Selecting a crystal by band gap among crystals of space group P-4m2

HSE06 calculations in VASP are run one candidate at a time to find which of 10 crystals of space group P-4m2 has a band gap of 2.2 eV, within 0.1 eV. All calculations start from structures relaxed with PBE+D3(BJ).

Known values of mean atomic mass for all candidates are as follows.

```
candidate  mean atomic mass (u)
CdIBr                       106
CuSbTe2                     110
LiCuBr2                      58
CuAgBr2                      83
ZnCdSe2                      84
HgIBr                       136
InCuTe2                     108
CuBiTe2                     132
LiAlS2                       25
LiGaS2                       35
```

In earlier results for crystals of space group P-4m2, crystals with a higher mean atomic mass mostly show a smaller band gap, and the candidates are chosen accordingly. The search begins with LiCuBr2, which gives 3.5 eV. ZnCdSe2 follows, as its mean atomic mass of 84 u is higher and the last result was too high. The result is 1.6 eV. The last two results, joined by a straight line, suggest a mean atomic mass near 76 u. Next is CuAgBr2 (83 u), the closest remaining, with 2.2 eV. That value lies within the tolerance, and the search among crystals ends here after three runs.